At what pressure does the lattice parameter c of Cd3Te2Se (I-4m2) reach 18.5460 Å, to within 0.0300 Å? We answer this with calculations using MACE-MPA-0+D3(BJ) in MACE 0.3.16. The set of available settings is limited to 0, 1.5, 3 and 4.5 GPa.

The first calculation is made at 1.5 GPa and gives 18.9613 Å. The value so far is too high. Since pressure usually shortens the lattice parameters, the next setting should be 3 GPa, which gives 18.7479 Å.

From a straight line through the two most recent points, the target lies near 4.4 GPa. At 4.5 GPa, the nearest available setting, the result is 18.5431 Å. That is within the tolerance, so the search finishes after three runs.